**Finding a crystal with a wanted net spin moment per atom among crystals that contain ruthenium**

Using VASP with r2SCAN, the net spin moment per atom is calculated for one candidate at a time, to find which of 12 crystals that contain ruthenium has a value of 0.42 μB, within 0.02 μB. Before these calculations, the crystal structures were relaxed with PBEsol, which is another method. From previous calculations, the density of states near the Fermi level is known for all of the candidates. These values are collected in the table.

```
candidate	DOS within 0.2 eV of the Fermi level (states/eV per atom)
Sr2RuSnO6 (C2/m)	0.43
ScFe2RuO6 (R3)	0.33
FeRuBi2O6 (C2/m)	0.34
BaRuO3 (cubic perovskite)	0.24
Al4CoNi2Ru (Pmmm)	0.29
CoNiRu2 (P3m1)	0.95
TiCoNiRu (F-43m)	0.40
Mn3Ru3Sn2 (P4mm)	0.83
CoIr2Ru2 (R3m)	0.97
SrCaTaRuO6 (F-43m)	0.28
RuBiO3 (R3m)	0.31
Co3Pd2RuSi3 (Amm2)	0.47
```

The choice of candidates was guided by a trend seen in earlier results for crystals that contain ruthenium: those with a higher density of states near the Fermi level mostly have a larger net spin moment per atom. The search starts with Sr2RuSnO6, which gives 0.20 μB. This is too low, so the next candidate has a higher density of states near the Fermi level: Co3Pd2RuSi3, with 0.47 states/eV per atom. It gives 0.42 μB. This is within the tolerance of the target, so this crystal is the one that was looked for.